Using PET-MAD-S 1.6 in UPET 0.3.1, calculate the Young's modulus of 11 crystals with the wurtzite structure one by one until one comes to 87.3 GPa within 5.0 GPa.

Previously calculated mean nearest-neighbour distance per candidate:

| candidate | mean nearest-neighbour distance (Å) |
|---|---|
| ZnS | 2.33 |
| ZnTe | 2.65 |
| WC | 1.98 |
| BeTe | 2.45 |
| BP | 1.96 |
| CdTe | 2.84 |
| GaP | 2.36 |
| BeS | 2.11 |
| WP | 2.38 |
| MgO | 1.97 |
| LaTe | 3.11 |

In earlier results for crystals with the wurtzite structure, a lower Young's modulus was mostly found together with a larger mean nearest-neighbour distance. This steers the choice.

Started with BP. Its Young's modulus comes out at 361.6 GPa. Result above target. Next candidate LaTe, whose mean nearest-neighbour distance of 3.11 Å is larger. It gives 20.8 GPa. From a linear estimate the target should lie at a mean nearest-neighbour distance of about 2.89 Å. The nearest candidate still untried is CdTe, at 2.84 Å, which gives 35.7 GPa. That is below the target. Moved to a smaller mean nearest-neighbour distance with ZnTe, at 2.65 Å. Result: 61.6 GPa. A straight line through the last two results puts the target at a mean nearest-neighbour distance of about 2.46 Å. Nearest of those left is BeTe, at 2.45 Å, and it gives 89.2 GPa. Match found: this is the crystal that was looked for. Search closed.